## Identification of a crystal with a given band gap among crystals of space group Amm2

One of 10 crystals of space group Amm2 is to be identified whose band gap comes to 0.7 eV, within 0.1 eV. The candidates are calculated in turn with PBEsol in VASP.

The following table lists the candidates together with their formation energy, taken from earlier calculations.

```
candidate      formation energy (eV/atom)
TaNb5As6                           -0.721
Mg4Te2SeS                          -1.030
Zr2HfTiPb4O12                      -2.540
WPN3                               -0.430
ZnCd3TeSe3                         -0.523
Ga4As3P                            -0.329
Sr3MgHF7                           -3.349
Zr2HfTiS8                          -1.407
GaCuS2                             -0.528
ZnCdCu4Pb2Te8                      -0.119
```

Among crystals of space group Amm2, a higher formation energy has mostly gone with a smaller band gap in earlier results, and the choice is made accordingly.

For Zr2HfTiPb4O12, the first candidate, the calculation gives 2.2 eV. Since the value is too high, the search moves to a higher formation energy and takes Zr2HfTiS8 (-1.407 eV/atom), which yields 0.7 eV. Since this crystal matches the target of 0.7 eV, the search concludes with it.